Target: a minimum direct gap of 1.382 eV for In2O3 (R-3c), within 0.020 eV. The thickness of a film with (0001) faces is varied in revPBE+D3(BJ) runs with CP2K. All crystal structures had been relaxed with another method, PBEsol, before these runs. The only available settings are 7.3, 9.7, 12.1 and 14.6 Å.

Starting at 9.7 Å gives 1.523 eV. Too high. One run gives no direction, so the second is at 12.1 Å, giving 1.372 eV. This is within tolerance of the target, so the search ends.